## Crystals that contain germanium: identification of a crystal with a specified band gap

Task: among 9 crystals that contain germanium, find one with a band gap of 3.83 eV ± 0.30 eV. Candidates are calculated one by one with mBJ in VASP. Prior to these calculations, all structures had been relaxed with r2SCAN. Candidates and their mean atomic masses, known in advance:

| candidate | mean atomic mass (u) |
|---|---|
| Y2SiGeO7 (Cm) | 35.50 |
| HfSiGeO6 (P2) | 41.69 |
| LaGeNO2 (Pmma) | 51.51 |
| Ge6TeSe5 (C2/m) | 79.85 |
| Si3Ge (P2/m) | 39.22 |
| Ba3GeO (Pm-3m) | 100.12 |
| Mg2SiGeO6 (R3) | 24.53 |
| LuScSiGeO7 (P1) | 39.33 |
| Hf3GeO8 (P-43m) | 61.34 |

Previous results show that, for crystals that contain germanium, the mean atomic masses and band gaps mostly move in opposite directions: a higher mean atomic mass goes with a smaller band gap. The choice was made accordingly.

The first candidate is Ba3GeO. Its band gap comes out as 0.00 eV. This is too low, so a crystal with a lower mean atomic mass is taken next: Hf3GeO8, with 61.34 u. It gives 6.15 eV. The target corresponds, by a straight line through the two latest results, to a mean atomic mass of about 75.97 u. Ge6TeSe5 is closest at 79.85 u. It gives 0.19 eV. Search closed without a match. From the results so far and the rule used to guide the search, the wanted crystal is expected to have a mean atomic mass between 61.34 u and 79.85 u, but none of the untried candidates falls in that range. The closest result was obtained for Hf3GeO8, at 6.15 eV. Runs made: three runs.